We look for a formation energy of -0.60 eV/atom, within 0.06 eV/atom, among 9 crystals that contain indium. Each candidate is calculated in turn with PET-MAD-S 1.6 in UPET.

We already have the mean atomic mass for all candidates, as listed here.

| candidate | structure | mean atomic mass (u) |
|---|---|---|
| AlInB2Sb4 | P-4m2 | 81 |
| NaInICl | P4/mmm | 75 |
| Al2GaInP4 | P-4m2 | 45 |
| InBSF4 | F-43m | 33 |
| In2SbP | R3m | 96 |
| In2BSb2As | Pm | 93 |
| InCu4Ge | P-6m2 | 74 |
| In2CuAuS4 | I-4 | 77 |
| In3Au3As2N2 | P4mm | 111 |

In previous results for crystals that contain indium, the formation energy is mostly higher when the mean atomic mass is higher. That trend guides which candidate to try.

Candidate 1 is In2SbP. The calculation gives -0.24 eV/atom. Above the target. Next is AlInB2Sb4, with a mean atomic mass of 81 u, which is lower. The calculation gives 0.25 eV/atom. The result for AlInB2Sb4 moved away from the target, against the rule of thumb. So mean atomic mass alone does not settle it, and the search goes on. Since the value lies above the target, we take Al2GaInP4, whose mean atomic mass is lower at 45 u. Its result is -0.58 eV/atom. The result is within the tolerance. This is the crystal we were searching for.